In this section, the shear strain between [001] and [110] was sought at which the maximum zone-centre phonon frequency without LO shift of WO3 (ReO3 type) reached 604 cm⁻¹ to within 2 cm⁻¹. The runs were made with HSE06 in the unnamed plane-wave code. No settings other than 0, +2.25, +4.5 and +6.75 % could be used for the runs.

The first run, at +2.25 %, gave 589 cm⁻¹. The value was too low. Since one run alone did not indicate the direction, a second one followed at 0 %, giving 573 cm⁻¹.

A straight line through the last two runs reached the target at about +4.4 %. The nearest available setting was +4.5 %, which gave 604 cm⁻¹. This result met the target of 604 cm⁻¹ within the tolerance, which ended the search after three runs.

The entries in the table below follow the sequence in which the calculations were performed.

| strain (%) | max. phonon at Γ, no LO shift (cm⁻¹) |
|---|---|
| 2.25 | 589 |
| 0 | 573 |
| 4.5 | 604 |